## Finding the pressure that gives Si2Ge (Imma) a chosen mean nearest-neighbour distance

For Si2Ge (Imma), we search for the pressure that brings the mean nearest-neighbour distance to 2.3345 Å, allowing a deviation of 0.0020 Å. All runs use Tersoff in LAMMPS 22 Jul 2025. Only the following settings are available for runs: 0, 1.5, 3, 4.5 and 6 GPa.

We begin at 0 GPa and obtain 2.3699 Å. Our current result is too high. We know that pressure usually brings the atoms closer together, and this tells us to move to 3 GPa. There the value is 2.3456 Å. A straight line through the last two runs reaches the target at about 4.4 GPa. The nearest available setting is 4.5 GPa, which gives 2.3347 Å. That is within the tolerance, and the search is complete.